# Which thickness of a film with (100) faces gives LaClO (P4/nmm) the right electron affinity

The question here is at which thickness of a film with (100) faces the electron affinity of LaClO (P4/nmm) reaches 0.83 eV, within 0.03 eV. We'll answer it with HSE06@PBE calculations in GPAW. Before any of this, the crystal structures were relaxed using PBE. The runs are limited to 4.1, 6.2, 8.3 and 10.3 Å, with nothing in between.

Starting at 10.3 Å, we get 0.62 eV. Too low on the first try, and that was at the end of the range, so there is nothing further in that direction. We go to 8.3 Å, which comes out at 0.83 eV. This is close enough to 0.83 eV, within the tolerance, so the search is done after two runs.